**On the band gap of crystals that contain hydrogen and the choice of a crystal with a set value**

Among 13 crystals that contain hydrogen, a crystal with a band gap of 2.28 eV, within 0.20 eV, was sought by calculating the band gap of one candidate after another with PBEsol in CP2K. The formation energy of each candidate is known from earlier calculations and is listed in the following table.

| candidate | structure | formation energy (eV/atom) |
|---|---|---|
| CaGeBH | P3m1 | -0.332 |
| SnPbH2O | Pmmn | -0.244 |
| LiSrH3 | cubic perovskite | -0.579 |
| In2NiH4 | I4/mmm | 0.133 |
| LiTa2HO6 | R3 | -2.371 |
| KHF2 | R-3m | -2.321 |
| Ca2AsH3O6 | P-62m | -1.635 |
| NaAgH2F4 | C2/m | -1.761 |
| Li4RhH4 | I4/m | -0.437 |
| VH2 | fluorite | -0.310 |
| AgHF2 | R-3m | -1.257 |
| CsPH2O4 | P2_1/m | -1.899 |
| LiMgHBr2 | P2/m | -1.098 |

Among crystals that contain hydrogen, a higher formation energy has in earlier results mostly gone with a smaller band gap, which served as a guide in choosing the next candidate.

For In2NiH4, the first crystal calculated, the band gap is 0.00 eV.

Since the value falls short of the target, the next candidate is Li4RhH4, whose formation energy is lower at -0.437 eV/atom. Its result is 0.00 eV.

As the value is below the target, AgHF2 is chosen next for its lower formation energy of -1.257 eV/atom, and it gives 1.38 eV.

Drawing a straight line through the last two points suggests a formation energy of roughly -1.792 eV/atom, and NaAgH2F4, at -1.761 eV/atom, is the closest candidate left. Its value is 2.25 eV.

This crystal is therefore the one that was sought, and the search ended there.